Tuning the minimum direct gap of AlAs (zinc blende) by biaxial strain in the (001) plane

This section reports on a search for the biaxial strain in the (001) plane at which AlAs (zinc blende) attains a minimum direct gap of 1.982 eV, with a tolerance of 0.004 eV. All runs use PBEsol in ABINIT 10.8.3. Runs are possible at -2.25, -1.5, -0.75 and 0 % and at no other settings.

The initial run was made at 0 % and produced 1.896 eV. The starting setting was the most extreme one available. Its value fell short of the target. Settings on the far side do not exist, so the search moved the other way. With -0.75 %, the value is 1.928 eV. A straight line through the last two runs reaches the target at about -2.02 %. The nearest available setting is -2.25 %, which gave 1.983 eV. This lies within the tolerance of the target, and the search is concluded after three runs.

A summary of every run described above follows, listed in the order in which the runs were completed.

```
strain (%)  minimum direct gap (eV)
0                             1.896
-0.75                         1.928
-2.25                         1.983
```